# Tuning the volume per atom of TaIrGe (half-Heusler) through the biaxial strain in the (110) plane

Calculations with rSCAN in GPAW are used to find the biaxial strain in the (110) plane at which the volume per atom of TaIrGe (half-Heusler) comes to 17.527 Å³, within 0.040 Å³. The available runs cover -2, -1, 0, +1 and +2 % and nothing in between.

At +1 %, the first calculation yields 18.001 Å³. The value so far is too high. Since stretching a crystal usually gives it more volume, the next setting to try is 0 %, which gives 17.805 Å³. Drawing a straight line through the last two points puts the target near -1.4 %. The closest setting we can use is -1 %, and it yields 17.604 Å³. That step went the right way but not far enough, so the next run goes further, to -2 %. It gives 17.399 Å³. No setting reaches the target of 17.527 Å³. It lies between the results for the neighbouring settings -2 % and -1 %, but neither is within the tolerance. The closer of the two is -1 %, with 17.604 Å³, and a straight line between the two results meets the target at about -1.4 %.